The question here is at which pressure the band gap of NaZn2TlF6 (Pmm2) reaches 5.13 eV, within 0.01 eV, and calculations with HSE06@PBE in GPAW 26.7.0 are used to answer it. All structures had first been relaxed with PBEsol, and the present calculations were carried out on these relaxed structures. At our disposal are runs at the settings 0, 2.5, 5 and 7.5 GPa and at no others, and it is within this set that the answer has to be found.

At 0 GPa, the starting point, the result is 5.07 eV. The search began at an end of the available settings, where the result proved too low. With every remaining option on the opposite side, the natural next step was 5 GPa, and it produced 5.20 eV. A straight line through the last two runs reaches the target at about 2.3 GPa. The nearest available setting is 2.5 GPa, which gives 5.13 eV. This lies within the tolerance, and the search ends here.

The table below summarises the full sequence of runs just described, from the first to the last.

| pressure (GPa) | band gap (eV) |
|---|---|
| 0 | 5.07 |
| 5 | 5.20 |
| 2.5 | 5.13 |